The density of CdCu2SnTe4 (I-42m) should come to 6.06 g/cm³, within 0.01 g/cm³. The biaxial strain in the (001) plane that achieves this is sought with PBEsol in VASP. Runs are possible only at -1.2, 0, +1.2 and +2.4 %.

At 0 %, the first result is 6.11 g/cm³.

The value so far is too high. Since stretching a crystal usually lowers its density, the next setting is +1.2 %. It gives 6.06 g/cm³.

This lies within the tolerance. Done in two runs.